Search among films that contain magnesium for a crystal with a given ionisation energy

Among 16 films that contain magnesium, a crystal with an ionisation energy of 6.3 eV, within 0.1 eV, was sought. Candidates were calculated one after another using PBEsol in Quantum ESPRESSO. For each candidate, band gap was available from earlier calculations and is shown here.

```
candidate            crystal structure                     film  band gap (eV)
MgGeN2(010)                     Pna2_1                   10.0 Å            2.2
MgZn2S3(11-20)                     R3m                    3.8 Å            3.2
Mg3Hg2SeS4(11-20)                  R3m                    8.2 Å            1.5
Mg4ZnO5(110)                      I4/m                    9.4 Å            2.4
MgZnCd2O4(11-20)                  P3m1                    6.8 Å            1.0
Mg3H2Cl4(100)                   I4/mmm                   10.9 Å            4.1
MgZnHgTe3(11-20)                  P3m1                    6.7 Å            1.5
MgZnTe2(11-20)                    P3m1                    6.6 Å            2.2
MgZn2CdS4(11-20)                  P3m1                    7.8 Å            2.5
MgZnCd2S4(010)                      Cm                    8.0 Å            2.3
Mg3ZnO4(11-20)                    R-3m                    6.0 Å            1.5
Mg3BN3(110)                     P4/mmm                    8.7 Å            0.5
Li2MgPb(0001)                 P6_3/mmc                    4.3 Å            0.2
MgZnGe3O8(100)                       –  10 Å, Zn at the surface            3.1
Mg5Zn3Cu2O10(11-20)                  –   8 Å, Cu at the surface            0.2
Mg2Ge3O8(100)                     C2/m                    4.9 Å            3.2
```

The choice was guided by earlier results for films that contain magnesium: in most of them, a larger band gap came with a higher ionisation energy.

Starting with Mg3ZnO4(11-20), the result was 4.8 eV. The value was too low. The search moved to a larger band gap with MgZnGe3O8(100) (3.1 eV), which gave 6.8 eV. A straight line through the last two results gave about 2.7 eV for the band gap at the target. The candidate left closest to this was MgZn2CdS4(11-20), at 2.5 eV, and it gave 6.3 eV. The tolerance was met with this crystal, and the search ended.